Task: find the share of Zn replaced by Be at which the Poisson's ratio of ZnSe (zinc blende) reached 0.313, within 0.004. Calculations were run with PBEsol in Quantum ESPRESSO. Runs were possible only at 0, 25, 50, 75 and 100 %.

The first run, at 100 %, gave 0.225.

The result of the first run, made at an end of the range of settings, was too low. That left only the settings on one side. 50 % was tried next and gave 0.275.

Right direction, too short a step. Continued to 25 %: 0.293.

Since the last step had not gone far enough, the next run went further, to 0 %, and gave 0.311.

This result was close enough to the target of 0.313, within the tolerance, and the search was finished.